# The uniaxial stress of Si3GeSn2N8 (Pm) as a function of strain along [001] under uniaxial stress

The goal is a uniaxial stress of -1.52 GPa for Si3GeSn2N8 (Pm), with a tolerance of 0.40 GPa. We vary the strain along [001] under uniaxial stress and calculate each case with r2SCAN in VASP 6.6.1. Only a fixed set of settings can be run: -2.4, -1.2, +1.2 and +2.4 %.

Our first run is at +2.4 %. It yields 4.10 GPa. Here the result is too high. Since more stretching needs more tensile stress, we can tell where to look rather than guess. The next run uses -1.2 %, and it yields -1.68 GPa. The result lies within the tolerance, so no further runs are needed. The runs can also be interpolated. This gives about -1.10 % as the setting for exactly -1.52 GPa.